Selecting one of the crystals that contain yttrium by bulk modulus

Which of 11 crystals that contain yttrium has a bulk modulus of 177.6 GPa, within 5.0 GPa? To answer this, candidates are calculated one after another using PET-OMAD-S in UPET. Earlier calculations give the following values of volume per atom for the candidates.

```
candidate         volume per atom (Å³)
YSc3Al3N7 (R3m)                  10.35
CsYAl8 (C2/m)                    21.84
KYAg10 (P6/mmm)                  20.20
Y3Ga2InN6 (P3m1)                 15.30
YSc6N7 (R-3m)                    11.58
Y4AlGaN6 (P-3m1)                 12.43
La2YS3 (Immm)                    23.05
YSc2In2N5 (Immm)                 12.38
YCo3B2 (P6/mmm)                  10.51
YSc5N6 (C2/m)                    11.68
YGaN2 (Cm)                       14.10
```

Earlier results for crystals that contain yttrium show that those with a larger volume per atom mostly have a lower bulk modulus, and this guides the choice of candidates. The first candidate is YSc3Al3N7, whose bulk modulus comes out at 209.2 GPa. The result lies above the target. The next choice, Y4AlGaN6, has a larger volume per atom of 12.43 Å³ and gives 176.5 GPa. This crystal is therefore the one being looked for.